### Target mean nearest-neighbour distance among crystals that contain molybdenum

Candidates are taken from 13 crystals that contain molybdenum and calculated one by one with VASP 6.6.1 at the PBEsol level, until one has a mean nearest-neighbour distance within 0.020 Å of 2.716 Å. Mean atomic mass is already known for each candidate:

\begin{tabular}{lr}
\hline
candidate & mean atomic mass (u) \\
\hline
Sr3TiMoO7 (I4mm) & 43.22 \\
W3Mo2 (R-3m) & 148.68 \\
Rb2MoCl6 (Fm-3m) & 53.29 \\
CrMoSb4 (P2/m) & 105.83 \\
WMo2Si6 (C222) & 60.47 \\
Ti2Mo2C3 (R3m) & 46.24 \\
WMoN (R3m) & 97.93 \\
HfMoC (Pnma) & 95.48 \\
TaMo2CN2 (P-6m2) & 68.81 \\
TaNbWMoAs8 (Cm) & 96.09 \\
W3Mo4 (C2/m) & 133.62 \\
Mo6BC3 (Amm2) & 62.25 \\
HfTiMo2N2 (Pm) & 74.38 \\
\hline
\end{tabular}

In earlier results for crystals that contain molybdenum, mean atomic mass and mean nearest-neighbour distance mostly rise together: a higher mean atomic mass means a larger mean nearest-neighbour distance. This informs which candidate is tried.

Candidate 1: Sr3TiMoO7, result 2.106 Å.

Since the value is below the target, CrMoSb4 is chosen for its higher mean atomic mass (105.83 u). Result: 2.684 Å.

The value is too low. W3Mo4, whose mean atomic mass is higher at 133.62 u, is calculated next and gives 2.716 Å.

The crystal sought has been found, after three runs.